Finding the biaxial strain in the (001) plane at which Sn (diamond) reaches a given volume per atom

The task is to find the biaxial strain in the (001) plane for which the volume per atom of Sn (diamond) equals 34.551 Å³, allowing 0.050 Å³. Runs are done with LDA in SIESTA. Only -1.5, -0.75, 0, +0.75 and +1.5 % can be run, and nothing else is available.

The first calculation, at 0 %, comes out at 34.319 Å³. +1.5 % next, because the value is too low and stretching a crystal usually gives it more volume. Result: 34.823 Å³.

A straight line through the last two runs reaches the target at about +0.69 %. Nearest available setting is +0.75 %, which gives 34.574 Å³. This is close enough to 34.551 Å³, so the search ends here, after three runs.